Tuning the minimum direct gap of AlGa2Sb3 (I-4m2) by biaxial strain in the (001) plane

This search determines the biaxial strain in the (001) plane that gives AlGa2Sb3 (I-4m2) a minimum direct gap of 0.462 eV within 0.006 eV. Each run is a PBE+D3(BJ) calculation in Quantum ESPRESSO. The calculations use geometries relaxed earlier with PBEsol. No runs can be made at settings other than -3, -2, -1 and 0 %.

Starting at 0 %, the result is 0.408 eV. Starting from an extreme setting gave a value that is too low. That leaves settings on one side only, and the next run, with -2 %, gives 0.498 eV. From a straight line through the two latest points, the target lies at about -1.2 %. At -1 %, the nearest setting, the result is 0.463 eV. The result lies close enough to the target of 0.462 eV, so no further run is needed.